Finding the pressure that gives TaNbC2 (P-6m2) a chosen mean nearest-neighbour distance

The question is which pressure brings the mean nearest-neighbour distance of TaNbC2 (P-6m2) to 2.1955 Å, within 0.0020 Å. Runs with LDA in Quantum ESPRESSO 7.5 are used to find it. The available runs cover the settings 0, 5, 10 and 20 GPa. No other setting can be run.

The initial setting is 0 GPa. It gives 2.2057 Å.

The value obtained so far was too high. It is known that pressure usually brings the atoms closer together. The next run therefore used 10 GPa, on the side this points to. It gave 2.1858 Å.

Drawing a straight line through the last two points places the target near 5.1 GPa. At 5 GPa, the nearest setting, the result is 2.1954 Å.

With this result, the target of 2.1955 Å is met within the tolerance. The search is complete.

The runs described above are summarised below in chronological order.

```
pressure (GPa)  mean nearest-neighbour distance (Å)
0                                            2.2057
10                                           2.1858
5                                            2.1954
```